The aim is to find, among 14 crystals that contain aluminium, one whose minimum direct gap comes to 2.4 eV, within 0.1 eV. I ran rVV10 in VASP for one candidate at a time. The structures used here had already been relaxed with PBEsol.

For all candidates the mean atomic mass was known beforehand, as listed here.

| candidate | structure | mean atomic mass (u) |
|---|---|---|
| AlGaIn2N4 | I-4 | 47.8 |
| AlGa2N3 | Imm2 | 34.7 |
| Al6SbAsP4 | Cm | 40.2 |
| Al4GaAs5 | R3m | 55.2 |
| Sc5AlN6 | P2/m | 28.0 |
| Al2SbAs | P-4m2 | 62.7 |
| AlCuO2 | R-3m | 30.6 |
| AlGaInN3 | P2_1 | 42.3 |
| AlGa2N3 | I-4m2 | 34.7 |
| Al2O3 | R3m | 20.4 |
| Al4GaSb5 | R3m | 78.6 |
| Sc3AlN4 | R-3m | 27.2 |
| YAlInN3 | P3m1 | 45.5 |
| AlGaIn2P4 | I-4 | 56.3 |

I chose candidates using a trend from earlier results for crystals that contain aluminium. Within this group, a higher mean atomic mass is mostly accompanied by a smaller minimum direct gap.

1. The first candidate was YAlInN3. Its minimum direct gap came out as 2.0 eV.
2. The value lies below the target, so I went on to AlGaInN3, whose mean atomic mass is lower (42.3 u). It gave 1.7 eV.
3. The result for AlGaInN3 moved away from the target, against the rule of thumb, so the mean atomic mass is not all that counts here. I carried on with the search regardless. Since the result was too low, the next candidate needed a lower mean atomic mass. I chose AlCuO2, with 30.6 u, and got 2.6 eV.
4. To bring the value down, I turned to a crystal with a higher mean atomic mass. That was AlGa2N3 (Imm2), at 34.7 u, which gave 2.4 eV.

That is the crystal I was looking for: AlGa2N3 (Imm2), with 2.4 eV, found in four runs.